## On the biaxial strain in the (001) plane at which TiN (rock salt) attains a set in-plane stress

Target: an in-plane stress of -16.087 GPa for TiN (rock salt), within 2.000 GPa, reached by adjusting the biaxial strain in the (001) plane. Each run is a PET-MAD-S 1.6 calculation in UPET. Runs are restricted to the settings -3, -1.5, +1.5 and +3 %.

At -3 %, the first result is -21.892 GPa. The value so far is too low. Since more stretching needs more tensile stress, +1.5 % was run next. It gave 8.331 GPa. A linear estimate from the last two runs puts the target near -2.1 %. The closest setting available is -1.5 %, which gives -10.041 GPa. A target of -16.087 GPa falls between the results of the adjacent settings -3 % and -1.5 %. Both miss the tolerance. The best available is -3 %, at -21.892 GPa. The target is reached at about -2.3 % on a straight line between the two results.